Searching crystals that contain hafnium for a target mean nearest-neighbour distance

We seek, among 9 crystals that contain hafnium, a crystal whose mean nearest-neighbour distance equals 1.81 Å to within 0.02 Å. Each candidate is computed in turn with SevenNet-l3i5 in SevenNet 0.13.0. The table below lists the known mean atomic mass of every candidate.

```json
[
  {"candidate": "Hf2SiSnO8 (Immm)", "mean atomic mass (u)": 52.6},
  {"candidate": "HfSi3O8 (R3m)", "mean atomic mass (u)": 32.6},
  {"candidate": "HfV2O6 (C222)", "mean atomic mass (u)": 41.8},
  {"candidate": "Zr2HfGeO8 (Pmm2)", "mean atomic mass (u)": 46.8},
  {"candidate": "HfSnS3O (Cm)", "mean atomic mass (u)": 68.2},
  {"candidate": "BaHfSO2 (P4/mmm)", "mean atomic mass (u)": 76.0},
  {"candidate": "HfTeO5 (Pnma)", "mean atomic mass (u)": 55.2},
  {"candidate": "HfMoCN (P3m1)", "mean atomic mass (u)": 75.1},
  {"candidate": "Sr2ZrHfO6 (C2/m)", "mean atomic mass (u)": 54.1}
]
```

For crystals that contain hafnium, earlier results show that a higher mean atomic mass mostly goes with a larger mean nearest-neighbour distance. This trend guides the choice of the next candidate. We begin with BaHfSO2, obtaining 2.38 Å. A lower mean atomic mass is needed, and HfV2O6 (41.8 u) is calculated next, returning 1.82 Å. The result matches the target of 1.81 Å, so this crystal is the one sought.